# Finding the biaxial strain in the (100) plane at which MgZnSe2 (P-4m2) reaches a chosen band gap

This part asks at which biaxial strain in the (100) plane the band gap of MgZnSe2 (P-4m2) comes to 2.632 eV, with a tolerance of 0.006 eV. To answer this, calculations were run with LAK in VASP. Calculations can only be carried out at the following settings: -0.5, 0, +0.5 and +1 %.

A first run is made at 0 %, and it gives 2.745 eV.

This is too high, and one run alone does not show which way to go, so a second run is made at +0.5 %. It gives 2.694 eV.

From the last two runs, a straight line would reach the target near +1.11 %. Since the nearest available setting is +1 %, the next run uses it and gives 2.636 eV.

The result is within the tolerance, so the search is complete after three runs.